### Mean nearest-neighbour distance of ZnCd3Se4 (Pmm2) as a function of share of Se replaced by S

We search for the share of Se replaced by S that brings the mean nearest-neighbour distance of ZnCd3Se4 (Pmm2) to 2.5138 Å within 0.0060 Å, using PBE in VASP. We can run calculations only at 0, 25, 50, 75 and 100 %.

The first run, at 75 %, gives 2.4798 Å.

That is too low, and one run does not show which way to go, so the second run uses 50 %. It gives 2.5117 Å.

That result meets the tolerance, and the search ends after two runs.